The question here is simple: which biaxial strain in the (0001) plane gives Si2SnC3 (P3m1) a volume per atom of 12.29 Å³, to within 0.03 Å³? We answer it step by step with RPBE+D3 calculations in GPAW 26.7.0. Each calculation has to use one of the settings listed here: -3, -2, -1 and 0 %.

We begin at −3 %, which gives 12.08 Å³. At the moment the value is too low. It helps to recall that stretching a crystal usually gives it more volume. Following this, we choose −1 %, and the result is 12.52 Å³. If we draw a straight line through the last two results, it meets the target at roughly −2.0 %. We therefore run at −2 %, the closest available setting, and get 12.29 Å³. That falls within the tolerance, and the search is complete.

To sum up, the following table gathers the runs described so far, listed in the order in which they were done.

| strain (%) | volume per atom (Å³) |
|---|---|
| −3 | 12.08 |
| −1 | 12.52 |
| −2 | 12.29 |